This part looks for a crystal among 13 crystals that contain tungsten whose density of states near the Fermi level is 0.27 states/eV per atom, with a tolerance of 0.02 states/eV per atom. Candidates are calculated one after the other with r2SCAN, using VASP.

The following table shows the volume per atom of the candidates, which is known from earlier calculations.

```
candidate,volume per atom (Å³)
WSi3C4 (P3m1),10.957
Ti4WC5 (R-3m),10.178
NbWSi2Ge2 (C2/m),14.787
NbW (P4/nmm),16.850
AlW3Mo4 (P2),15.658
TiWN2 (R-3m),9.820
W4MoC5 (Cm),10.446
NbW (Cmme),16.834
GaW3 (Pm-3n),15.364
ZrTaWSi6 (P2),14.677
PtIrW2 (Pmm2),15.103
NbW3 (Ama2),16.652
Zr2V3W4Mo (Cmm2),16.074
```

Among crystals that contain tungsten, a larger volume per atom has mostly been found together with a higher density of states near the Fermi level in earlier results, so this helped decide which candidate to try next.

Starting with W4MoC5, the density of states near the Fermi level comes out as 0.15 states/eV per atom. The value is too low. The next choice is therefore WSi3C4, which has a larger volume per atom of 10.957 Å³, and its result is 0.26 states/eV per atom. This result is close enough to the target of 0.27 states/eV per atom, so the search ends with this crystal after two runs.